At which share of N replaced by C does TaWN2 (Pmc2_1) have a lattice parameter c of 5.087 Å? We accept a deviation of 0.002 Å. The calculations use PBE in VASP 6.6.1. Pick the setting from this list: 0, 6.25, 12.5 and 25 %. Other values cannot be run.

At 6.25 %, the first run gives 5.059 Å.

This is too low. One run does not show which way to go. So we make a second run at 12.5 %. It gives 5.069 Å.

A straight line through the last two points crosses the target near 23.8 %. The closest setting we can run is 25 %. It gives 5.086 Å.

This is close enough to 5.087 Å. We stop after three runs.